We look for the thickness of a film with (001) faces that brings the work function of Fe (bcc) to 3.872 eV (tolerance 0.004 eV), calculating with PBE in GPAW. The available settings are 4.2, 7.1, 9.9 and 12.7 Å, and no others.

A first run at 4.2 Å comes out at 3.772 eV.

We started at the end of the range, and the result came out too low. That leaves settings on one side only. Next is 9.9 Å, which gives 3.873 eV.

Good enough. The search is finished.